Sought is the crystal among 12 crystals of space group Cc with a band gap of 1.117 eV, within 0.100 eV. The band gap is calculated one candidate at a time with PBEsol in GPAW 26.7.0. Structures relaxed beforehand with r2SCAN were used.

The candidates are listed with their known mean atomic mass.

| candidate | mean atomic mass (u) |
|---|---|
| TaNb3P4 | 72.9 |
| Sc4Ga2Ge3O15 | 32.4 |
| Ga3As2P | 65.0 |
| Ga2TeSeS | 75.6 |
| BeCd2Se3 | 78.5 |
| AlGa2P3 | 43.2 |
| Ga2Se3 | 75.3 |
| Cu2HgPbSeS3 | 88.8 |
| MgZn2S3 | 41.9 |
| Ca2MgSe3 | 56.9 |
| AlGa2As3 | 65.2 |
| InP3O9 | 27.1 |

Among crystals of space group Cc, a higher mean atomic mass has mostly been found together with a smaller band gap in earlier calculations, and the search is guided accordingly.

The first candidate is Ca2MgSe3, with a band gap of 2.791 eV.

The result is too high. BeCd2Se3, whose mean atomic mass is higher at 78.5 u, follows and gives 1.172 eV.

The search among the crystals ends here, since this one fulfils the condition.